There are 10 crystals with the rock-salt structure to choose from. We want one with a transverse speed of sound of 3.778 km/s, give or take 0.080 km/s. We calculate one candidate at a time with PBEsol in VASP. Earlier calculations give the mean nearest-neighbour distance for each candidate. They are listed in the table below.

| candidate | mean nearest-neighbour distance (Å) |
|---|---|
| GeSb | 2.867 |
| NaH | 2.396 |
| MgSe | 2.724 |
| LiI | 2.951 |
| VC | 2.060 |
| CsH | 3.131 |
| GeS | 2.668 |
| YAs | 2.876 |
| GeSe | 2.781 |
| GeTe | 2.953 |

Among crystals with the rock-salt structure, a larger mean nearest-neighbour distance mostly goes with a lower transverse speed of sound. This is known from earlier results. It guided my choice.

1. First we calculate GeSb. It gives 2.309 km/s.
2. The result is below the target. The next candidate should have a smaller mean nearest-neighbour distance. We choose NaH, at 2.396 Å. It gives 3.755 km/s.

This is within the tolerance. So this crystal is the one, found after two runs.